Suppose we want the minimum direct gap of GaSb (zinc blende) to be 0.42 eV, give or take 0.04 eV. What biaxial strain in the (111) plane is needed? Calculations with HSE06, using VASP 6.6.1, will tell us. The crystal structures used here had already been relaxed with r2SCAN, which is a different method. Only the following settings are available for the runs: -1.2, 0, +1.2 and +2.4 %.

Starting at 0 %, we obtain 0.77 eV. The value is too high, but with only one run we do not yet know which direction to take. A second run at +2.4 % gives 0.36 eV. With the target bracketed by 0 % and +2.4 %, the next setting is +1.2 %, which gives 0.54 eV. The search stops here without a setting that works. For +1.2 % and +2.4 %, which sit side by side among the available settings, the results lie either side of 0.42 eV but both fall outside the tolerance. The better of the two is +2.4 %, at 0.36 eV. A straight line between them crosses the target at about +2.0 %.